Choice of the biaxial strain in the (100) plane for a prescribed density of states near the Fermi level of PdPt3Si3Ge (Pm)

At which biaxial strain in the (100) plane does PdPt3Si3Ge (Pm) attain a density of states near the Fermi level of 0.297 states/eV per atom (tolerance 0.005 states/eV per atom)? This is addressed with PBEsol calculations performed in VASP 6.6.1. Calculations are available only at the following settings: 0, +1.5, +3 and +4.5 %.

The first setting, 0 %, yields 0.249 states/eV per atom. With the first result, obtained at the end of the range, lying below the target, the remaining candidates all lie on one side. +1.5 % follows and yields 0.266 states/eV per atom. Taking the last two results as linear gives about +4.2 % for the target. The nearest available setting is +4.5 %, with 0.350 states/eV per atom. A straight line through the last two runs reaches the target at about +2.6 %. The nearest available setting, +3 %, gives 0.299 states/eV per atom. With 0.299 states/eV per atom at +3 %, the search ends after four runs.